Exercise: screening crystals that contain magnesium for a chosen effective hole mass

Using SCAN in VASP 6.6.1, I calculate the effective hole mass of 11 crystals that contain magnesium one by one until one comes to 0.663 mₑ, within 0.090 mₑ. The crystal structures come from an earlier relaxation with PBEsol.

Before starting, I list the band gap of the candidates, which earlier calculations have already provided.

| candidate | band gap (eV) |
|---|---|
| Mg2SnO4 (P-3m1) | 2.548 |
| MgPbTeSe (R3m) | 0.694 |
| Mg2SiO4 (P-3m1) | 5.467 |
| MgZnGe2O4 (P3m1) | 0.678 |
| Mg2TiGeO6 (R3) | 3.710 |
| MgAlInO4 (R3m) | 3.200 |
| MgZn4Te2Se3 (R3m) | 1.198 |
| Mg2Pb3SeS4 (R3m) | 0.515 |
| MgZn3O4 (Amm2) | 1.681 |
| Mg2TiO4 (P-3m1) | 4.901 |
| Mg3Zn2O5 (R-3m) | 3.031 |

To pick candidates, I rely on what earlier results show for crystals that contain magnesium: those with a larger band gap mostly have a larger effective hole mass.

I begin the search with Mg2SnO4 and obtain 1.188 mₑ.

Since the value is too high, I move to MgZn3O4, whose band gap is smaller at 1.681 eV. The result is 0.713 mₑ.

That fits 0.663 mₑ within the tolerance, and the search ends after two runs.